Searching crystals of the CsCl type for a given elastic constant C12

We have 14 crystals of the CsCl type, and we want the one whose elastic constant C12 comes to 56.7 GPa, give or take 5.0 GPa. Each candidate gets its own PBE calculation in VASP. From earlier calculations, we already know the volume per atom of each candidate:

```
candidate  volume per atom (Å³)
LuAg                       22.6
WMo                        16.0
NiGe                       13.2
LuMg                       25.8
PtGe                       16.2
AlNi                       12.1
TaW                        17.1
TaNb                       18.2
TaMo                       16.8
LuHg                       24.5
MnCd                       18.0
NbW                        17.0
TiPd                       16.0
InCu                       17.9
```

We can use a trend from earlier results: among crystals of the CsCl type, when the volume per atom goes up, the elastic constant C12 mostly goes down. So when the elastic constant C12 should be lower, we pick a candidate whose volume per atom is larger. We begin with NbW. The calculation gives 165.2 GPa. The result exceeds the target. The next choice, LuMg, has a larger volume per atom of 25.8 Å³ and gives 38.8 GPa. If we draw a straight line through the last two points, the target sits near a volume per atom of 24.6 Å³. The nearest remaining candidate is LuHg, at 24.5 Å³, which gives 59.4 GPa. So this crystal is the one we wanted, and we are done.